### Screening films that contain tungsten by surface energy

The goal here is to find, among 12 films that contain tungsten, a crystal with a surface energy of 1.531 J/m², within 0.100 J/m². Each candidate is calculated separately with PBE in SIESTA 5.4.2.

Earlier calculations give the mean nearest-neighbour distance for every candidate, as shown in the following table.

```json
[
  {"candidate": "NbWMo(010)", "crystal structure": "Fmm2", "film": "6.8 Å", "mean nearest-neighbour distance (Å)": 2.7369},
  {"candidate": "W3Mo2(100)", "crystal structure": "C2/m", "film": "3.5 Å", "mean nearest-neighbour distance (Å)": 2.4861},
  {"candidate": "BaWO4(001)", "crystal structure": "I4_1/a", "film": "9.7 Å", "mean nearest-neighbour distance (Å)": 1.9620},
  {"candidate": "W2Mo(001)", "crystal structure": "I4/mmm", "film": "9.5 Å", "mean nearest-neighbour distance (Å)": 2.6700},
  {"candidate": "TaWMo(100)", "crystal structure": "Fmm2", "film": "4.7 Å", "mean nearest-neighbour distance (Å)": 2.5542},
  {"candidate": "WP(110)", "crystal structure": "I4_1md", "film": "4.5 Å", "mean nearest-neighbour distance (Å)": 2.4391},
  {"candidate": "IrWO4(100)", "crystal structure": "P-42_1m", "film": "9.2 Å", "mean nearest-neighbour distance (Å)": 1.9195},
  {"candidate": "Ni4W(001)", "crystal structure": "I4/m", "film": "3.6 Å", "mean nearest-neighbour distance (Å)": 2.4114},
  {"candidate": "WN(10-10)", "crystal structure": "wurtzite", "film": "7.5 Å", "mean nearest-neighbour distance (Å)": 1.9890},
  {"candidate": "WMo(010)", "crystal structure": "Cmmm", "film": "11.2 Å", "mean nearest-neighbour distance (Å)": 2.6901},
  {"candidate": "NbWO4(100)", "crystal structure": "Cmmm", "film": "10.6 Å", "mean nearest-neighbour distance (Å)": 1.9743},
  {"candidate": "Rh3W(0001)", "crystal structure": "P6_3/mmc", "film": "10.8 Å", "mean nearest-neighbour distance (Å)": 2.6250}
]
```

We can narrow the search with a trend seen in earlier results for films that contain tungsten: those with a larger mean nearest-neighbour distance mostly also have a higher surface energy. The first candidate is WMo(010), with a surface energy of 3.186 J/m². Since the result is above the target, we look for a smaller mean nearest-neighbour distance. WP(110), at 2.4391 Å, gives 1.827 J/m². Drawing a straight line through the previous two points, the target should be near a mean nearest-neighbour distance of 2.3844 Å. The nearest remaining candidate is Ni4W(001), at 2.4114 Å, which gives 3.032 J/m². For Ni4W(001), the value moved away from the target, contrary to the rule of thumb. This shows that the mean nearest-neighbour distance does not decide everything, and we continue. Since the result is above the target, we look for a smaller mean nearest-neighbour distance. NbWO4(100), at 1.9743 Å, gives 1.498 J/m². This result meets the tolerance, so this crystal is the one we wanted.